We want the pressure at which KLaCr2O6 (P4/mmm) has a lattice parameter c of 7.517 Å, to within 0.004 Å. To find it we run PBE in the unnamed code at several settings. Calculations can be done at 0, 2, 4 and 8 GPa, and at no other setting.

Our first setting is 0 GPa. It gives 7.557 Å. Our last value was too high, and since pressure usually shortens the lattice parameters, we know where to look next. The run at 2 GPa gives 7.538 Å. A straight line through the last two runs reaches the target at about 4.2 GPa. The nearest setting we can use is 4 GPa, and it gives 7.518 Å. That meets the target of 7.517 Å within the tolerance, so no further runs are needed.